# Using biaxial strain in the (110) plane to adjust the volume per atom of TiN (rock salt)

For TiN (rock salt), the volume per atom depends on the biaxial strain in the (110) plane. We look for the setting that gives 9.318 Å³, within 0.020 Å³, using GFN1-xTB in tblite. Only a fixed set of settings can be run: 0, +1, +2 and +3 %.

Our first run is at +2 %. It yields 9.386 Å³. Here the result is too high. Since stretching a crystal usually gives it more volume, we can tell where to look rather than guess. The next run uses +1 %, and it yields 9.278 Å³. No setting gives a result within the tolerance. The target, 9.318 Å³, lies between the results for the neighbours +1 % and +2 %. The closer of these is +1 %, at 9.278 Å³. If we interpolate linearly, the target would be reached at about +1.4 %.